For NbGa3 (I4/mmm), the pressure that brings the mean nearest-neighbour distance to 2.61 Å within 0.01 Å was sought through calculations with MACE-MPA-0 in MACE. Runs are restricted to the settings 0, 5, 10 and 15 GPa.

A first run was made at 5 GPa and gave 2.65 Å.

Because pressure usually brings the atoms closer together, a value that is too high indicates on which side the next setting should lie. Accordingly, 15 GPa was tried, with a result of 2.61 Å. As this falls within the tolerance, no further settings were examined.